# Which strain along [11-20] under uniaxial stress gives ZrNbN2 (P-6m2) the density we want?

Using PET-OMat-S in UPET 0.3.1, I look for the strain along [11-20] under uniaxial stress at which the density of ZrNbN2 (P-6m2) equals 7.55 g/cm³, within 0.01 g/cm³. I can only run the calculations at 0, +1.2, +2.4 and +3.6 %, so the answer must be picked from these settings.

My first run, at 0 %, gives 7.69 g/cm³. The current result is too high. I use the fact that stretching a crystal usually lowers its density to choose the side, and run +1.2 %. The result is 7.64 g/cm³. By a straight line through the two most recent points, the target lies at about +3.4 %. At +3.6 %, the closest setting I can use, I get 7.55 g/cm³. This meets the target of 7.55 g/cm³ within the tolerance, and the search stops.

The following table gathers the runs described above, listed in the order I ran them.

```
strain (%)	density (g/cm³)
0	7.69
1.2	7.64
3.6	7.55
```